In this protocol the formation energy of 9 crystals that contain antimony is calculated one crystal after the other with SevenNet-l3i5+D3(BJ) in SevenNet until one of them reaches -0.397 eV/atom within 0.010 eV/atom.

The following table lists the mean atomic mass of each candidate, which is already known.

```
candidate       structure  mean atomic mass (u)
BiSb3Te2Se4            Pm                   115
Bi5SbTe9               Cm                   154
Al5SbAs2P2           Imm2                    47
SiSbS3                R-3                    49
Ga3In2SbAs4           R3m                    86
In4SbAs3               Cm                   101
Sb2Te3               R-3m                   125
Sb2S3                Pnma                    68
Al5Ga2InSb4As4         P1                    73
```

The choice of candidate follows a trend seen in earlier results for crystals that contain antimony: where the mean atomic mass is higher, the formation energy is mostly higher as well.

1. We begin with BiSb3Te2Se4, and the calculation gives -0.239 eV/atom.
2. This is too high, so the next candidate should have a lower mean atomic mass. We choose Al5Ga2InSb4As4, whose mean atomic mass is 73 u, and obtain -0.044 eV/atom.
3. With Al5Ga2InSb4As4 the value moved in the wrong direction, so the mean atomic mass alone does not decide the result. Nevertheless, the search is continued. Since the result lies above the target, we turn to a crystal with a lower mean atomic mass, namely Al5SbAs2P2 at 47 u. It gives -0.401 eV/atom.

With -0.401 eV/atom, Al5SbAs2P2 satisfies the target of -0.397 eV/atom, and the search ends after three runs.